Search over strain along [0001] under uniaxial stress for a chosen volume per atom of ScGeSb3S7 (P3m1)

The aim was to find the strain along [0001] under uniaxial stress at which the volume per atom of ScGeSb3S7 (P3m1) reached 22.59 Å³, within 0.02 Å³. Calculations with r2SCAN+rVV10 in the unnamed code were used. Runs were possible only at -3, -2, -1 and 0 %.

Run 1 was made at -1 % and gave 22.74 Å³. It is known that stretching a crystal usually gives it more volume. Because the current value was too high, -3 % was chosen next. It gave 22.44 Å³. The last two results, joined by a straight line, pointed to about -2.0 %. The nearest setting was -2 %, which gave 22.58 Å³. As this lay within the tolerance, the search stopped here, having used three runs.

The runs were carried out in the following order.

```
strain (%),volume per atom (Å³)
-1,22.74
-3,22.44
-2,22.58
```